### Screening crystals that contain gallium for a given shear modulus

We now ask which of 11 crystals that contain gallium has a shear modulus of 47 GPa, within 3 GPa. The shear modulus is calculated with LDA in CP2K 2026.2, one candidate at a time. For reference, we list the mean nearest-neighbour distance of each candidate. These values come from earlier calculations.

```
candidate              mean nearest-neighbour distance (Å)
Al3GaBiAs3 (R3m)                                     2.468
AlGaSbAs (I2_12_12_1)                                2.493
AlGaIn2Sb4 (R3m)                                     2.675
Ga4AsP3 (I-42m)                                      2.350
Ga3InTe4 (P3m1)                                      2.595
GaBN2 (R3m)                                          1.640
GaInSbAs (Pmm2)                                      2.563
AlGa2InS6 (R3)                                       2.385
Al3GaSb2As2 (Pm)                                     2.491
GaAgSe2 (I-42d)                                      2.454
GaBP2 (P3m1)                                         2.062
```

The choice is guided by what earlier results show for crystals that contain gallium. Within this group, a larger mean nearest-neighbour distance mostly comes with a lower shear modulus.

Our starting candidate is GaAgSe2. Its shear modulus turns out to be 20 GPa. Since the value is too low, the next candidate should have a smaller mean nearest-neighbour distance. We take Ga4AsP3, with 2.350 Å, which gives 54 GPa. From a linear estimate based on the last two runs, the target should lie at a mean nearest-neighbour distance near 2.371 Å. The closest candidate left is AlGa2InS6, with 2.385 Å. Its result is 34 GPa. At this point the search has found no crystal that fits. The wanted mean nearest-neighbour distance should lie between 2.350 Å and 2.385 Å, as the results and the guiding rule indicate, and no candidate left to try lies in that range. Across three runs, the closest value was 54 GPa, for Ga4AsP3.